At which share of Zn replaced by Hg does NaZnAs (P4/nmm) have a lattice parameter a of 4.22 Å, within 0.02 Å? To find out, we run r2SCAN calculations in the unnamed code at several settings. Calculations are available only at 0, 25, 50, 75 and 100 %, so the answer has to be chosen from among these settings.

Starting at 100 %, the result is 4.47 Å. We started at one end of the available settings, and the value there is too high. Only the settings on the opposite side can help, so the next run uses 50 % and yields 4.29 Å. Taking the last two runs as points on a straight line puts the target at roughly 31 %. Running at 25 %, as near to that as the settings allow, gives 4.22 Å. The result agrees with 4.22 Å to within the tolerance, and no further runs are needed.